Finding the number of layers at which SnSeS (P6_3mc) has a given minimum direct gap

We want the minimum direct gap of SnSeS (P6_3mc) to be 0.99 eV, within 0.04 eV. The question is which number of layers gives this. Calculations with LDA in GPAW 26.7.0 answer it. All structures were first relaxed. This was done with r2SCAN+D3(BJ). A calculation is possible at 1, 2, 3 and 4 layers, but at no other setting.

We start at 4 layers. The result is 0.58 eV. Step 2. The value from the first run is too low. That run used an end setting, so all remaining settings lie on one side of it. We take 2 layers next. The result is 1.02 eV. That is within the tolerance, and no further run is needed.